I want to know at which thickness of a film with (100) faces the density of states near the Fermi level of AlNi (C2/m) comes to 0.569 states/eV per atom, within 0.004 states/eV per atom. To find out, I run PBEsol calculations in VASP. For this question, I am limited to 5.3, 10.7, 16 and 21.4 Å.

My first run is at 21.4 Å. The result is 0.561 states/eV per atom. My first run used a setting at the end of the range, and its value came out too low. Only settings on one side remain, so I try 10.7 Å next, which gives 0.588 states/eV per atom. I now know the target lies between the results at 10.7 Å and 21.4 Å. Trying 16 Å, between those two, I get 0.571 states/eV per atom. This result lies within the tolerance of the target value, so no further run is needed.